# Finding the pressure that gives SrCd3F8 (Pm-3m) a chosen volume per atom

The task is to find the pressure at which the volume per atom of SrCd3F8 (Pm-3m) reaches 13.665 Å³, within 0.050 Å³. Calculations with PBEsol in VASP answer it. The search is limited to 0, 2, 4, 6 and 8 GPa. Runs cannot be made at any other setting.

At 0 GPa, the first calculation gives 13.786 Å³. The value so far is too high. It is known that pressure lowers the volume per atom. The next setting is therefore 2 GPa. It gives 13.524 Å³. No available setting reaches 13.665 Å³ within the tolerance. The target lies between the results of 0 GPa and 2 GPa, which are neighbours. Of these, 0 GPa is closer, at 13.786 Å³. The line joining the two results meets the target at about 0.9 GPa.